Which strain along [100] under uniaxial stress gives the target minimum direct gap in Al3As2P (I-4m2)

Runs in GPAW 26.7.0 with PBEsol are used to find the strain along [100] under uniaxial stress at which the minimum direct gap of Al3As2P (I-4m2) comes to 1.57 eV, to within 0.01 eV. Runs are possible only at 0, +0.75, +1.5 and +2.25 %.

Starting at 0 %, the value comes out at 1.71 eV. The first run used the setting at one end of the range, and its value was too high. Only settings on one side remain, so +1.5 % is next. It gives 1.62 eV. On a linear estimate the target lies at about +2.33 %. The nearest setting that can be used is +2.25 %. It gives 1.57 eV. That is within the tolerance, so the search ends here.